Here is a search problem. Which of these 17 crystals of two elements has an effective electron mass of 0.534 mₑ to within 0.030 mₑ? We answer it with CP2K 2026.2 at the LDA level, one candidate after another.

Earlier calculations give the band gap for each candidate, as listed here.

| candidate | structure | band gap (eV) |
|---|---|---|
| Si9C | I-4 | 0.7 |
| CdCl2 | R-3m | 3.1 |
| BP | zinc blende | 1.2 |
| CaO | rock salt | 3.4 |
| SiH | P-3m1 | 1.9 |
| SiC3 | P-4m2 | 1.3 |
| CaF2 | fluorite | 7.3 |
| TiO2 | P6_422 | 3.4 |
| GaN | P-6m2 | 1.4 |
| CdSe | zinc blende | 0.4 |
| As3N5 | Imm2 | 1.3 |
| Si5Sn | Imm2 | 0.3 |
| PbS | P6_3/mmc | 1.1 |
| AsI3 | R-3 | 1.9 |
| Si5C7 | P1 | 0.9 |
| SiO2 | P6_222 | 7.0 |
| Si13Sn | R3 | 0.5 |

This trend holds for crystals of two elements in earlier results: a larger band gap mostly comes with a larger effective electron mass. It helps us decide which candidate to try.

1. Our first calculation is for Si9C, and it gives an effective electron mass of 0.254 mₑ.
2. Since the result is too low, CdCl2 comes next. Its band gap of 3.1 eV is larger. The calculation gives 0.316 mₑ.
3. Being below the target, the result points to a larger band gap. For CaO (band gap 3.4 eV), the calculation gave 0.506 mₑ.

The result is close enough, so the search can stop here with this crystal.